The goal is the strain along [001] under uniaxial stress at which RuGe (CsCl type) has a transverse strain of 0.3 %, to within 0.1 %. Runs use PBEsol in VASP. Runs are only possible at the settings -2.4, -1.2, +1.2 and +2.4 %.

A first run at +2.4 % yields -0.5 %. The current result is too low, and a crystal that is stretched in one direction usually shrinks across it. The search therefore moves to +1.2 % and obtains -0.3 %.

The last two runs, joined by a straight line, point to about -2.4 %. The closest setting we can use is -2.4 %, giving 0.6 %. A straight line through the two latest runs hits the target near -1.2 %, so the next run is at -1.2 %. It gives 0.3 %. The result lies within the tolerance, and the search ends after four runs.